## Finding a set Young's modulus among crystals of four elements

Task: among 11 crystals of four elements, find one with a Young's modulus of 240 GPa, within 7 GPa. Method: r2SCAN. Program: VASP 6.6.1. One candidate per run. The candidates and their formation energy, as known from earlier calculations, are as follows.

```
candidate   structure  formation energy (eV/atom)
AlGaIn2Sb4      P-4m2                       -0.23
YSc2AlN4         R-3m                       -1.85
AlTlAsP          P3m1                       -0.23
Al4SeC2S          I-4                       -0.68
Al2CuPSe2       I-4m2                       -0.75
BaNbPO2        P4/mmm                       -2.09
Al4SbAs2P        Pmm2                       -0.53
Al2CuAgO4       P-6m2                       -2.28
KLaSn2O6       P4/mmm                       -2.41
Al3SbAsP           Cm                       -0.49
Cd4TeSeS2         I-4                       -0.71
```

Guide for the search: in earlier results for crystals of four elements, the Young's modulus is mostly lower where the formation energy is higher.

Run 1 is for Al2CuPSe2. It gives 95 GPa. The last result is too low, so the search moves to a lower formation energy. Al2CuAgO4 (-2.28 eV/atom) gives 191 GPa. Below the target. Next candidate: KLaSn2O6, with a lower formation energy of -2.41 eV/atom. Result: 240 GPa. It meets the target of 240 GPa within the tolerance. The search stops after three runs.